Calculations with PBE in CP2K were used to determine the biaxial strain in the (0001) plane at which Na2TaNbO6 (R3) attains a mean nearest-neighbour distance of 2.0250 Å, within 0.0010 Å. Within this study, runs can be made at -2, -1, 0, +1 and +2 % and at no other setting.

At 0 %, the initial calculation yields 2.0095 Å. At this stage the result was too low. It is known that stretching a crystal usually moves its atoms apart, so +1 % was chosen next, giving 2.0177 Å.

From a straight line through the two most recent points, the target lies at roughly +1.9 %. At +2 %, the closest setting available, we obtain 2.0246 Å. The result agrees with the target of 2.0250 Å within the tolerance, so the search stopped here.